Crystals that contain aluminium: picking one by its effective electron mass

Out of 10 crystals that contain aluminium, we look for one with an effective electron mass of 0.356 mₑ, within 0.020 mₑ, and compute the effective electron mass one candidate at a time with LDA in Quantum ESPRESSO 7.5.

The table below collects the band gap of each candidate, as earlier calculations give it.

| candidate | structure | band gap (eV) |
|---|---|---|
| Al2CS | P3m1 | 1.55 |
| ScAlIn2N4 | Cmmm | 1.17 |
| Al2GaCu3O6 | C2/m | 1.84 |
| Ga3AlN4 | P3m1 | 2.52 |
| AlCu2BSe4 | I-4 | 1.48 |
| AlSb | zinc blende | 1.12 |
| AlB3N4 | P-6m2 | 2.21 |
| La2AlGaO6 | C2/m | 3.89 |
| Al2In3AsP4 | R3m | 0.76 |
| Al2GaN3 | P-3m1 | 2.87 |

Here the band gap helps us. For crystals that contain aluminium, earlier results show that a larger band gap mostly means a larger effective electron mass, so we pick candidates accordingly. We start with Al2In3AsP4, and its effective electron mass comes out at 0.085 mₑ. The result is below the target, so we go for a larger band gap. With Al2GaCu3O6, at 1.84 eV, we get 0.657 mₑ. We take a linear estimate through the last two results: a band gap of about 1.27 eV. The best match left is ScAlIn2N4, at 1.17 eV, which gives 0.253 mₑ. Fitting a straight line to the last two results, we land at a band gap of roughly 1.34 eV. Among those left, AlCu2BSe4 is closest with 1.48 eV, and it gives 0.137 mₑ. Here AlCu2BSe4 pulls us away from the target, contrary to what band gap suggests. So band gap is not all that matters, and we continue. Since we're below the target, we try Al2CS, with its larger band gap of 1.55 eV. It gives 0.371 mₑ. This crystal fits 0.356 mₑ, and the search ends here after five runs.